Protocol: finding a chosen minimum direct gap within a set of crystals of space group P3m1 that contain phosphorus

Which of 12 crystals of space group P3m1 that contain phosphorus has a minimum direct gap of 0.41 eV, within 0.06 eV? The minimum direct gap is calculated for one candidate at a time with WC in GPAW. The geometries come from a prior relaxation with PBEsol, a method other than the one used for the properties. Known values of the mean atomic mass for the candidates are as follows.

```
candidate   mean atomic mass (u)
Ga2AsP                      61.3
Al2AsP                      40.0
Al3AsP2                     36.3
B2PN                        16.7
AlGa3As2P2                  56.0
Al3SbP2                     44.1
Al2BSbP2                    41.4
AlIn2As2P                   72.9
Al2InAs2P                   58.3
GaInP2                      61.6
GaB2PN2                     25.1
Al2GaP3                     36.1
```

For crystals of space group P3m1 that contain phosphorus, earlier results suggest that the mean atomic mass and the minimum direct gap mostly move in opposite directions. Candidates with a higher mean atomic mass are therefore expected to have a smaller minimum direct gap. The first run is for Ga2AsP and gives 0.91 eV. Because the last result exceeds the target, AlIn2As2P is taken next for its higher mean atomic mass of 72.9 u. Its result is 0.44 eV. AlIn2As2P meets the target of 0.41 eV with 0.44 eV, after two runs.